Calculations with PBE in GPAW were used to establish the share of In replaced by Sn at which In (bcc) attained a lattice parameter a of 3.7993 Å, with a tolerance of 0.0004 Å. The grid of settings comprised 0, 25, 50 and 100 % only.

The first run, at 100 %, gave 3.7985 Å.

Since the result from the extreme setting used first was too low, all remaining candidates lay on one side of it. The run with 25 % followed and yielded 3.8078 Å.

Because the target fell between the results for 25 % and 100 %, the search continued at 50 %, which lies between them. The result was 3.7995 Å.

The result met the target of 3.7993 Å within the tolerance, so no further runs were made.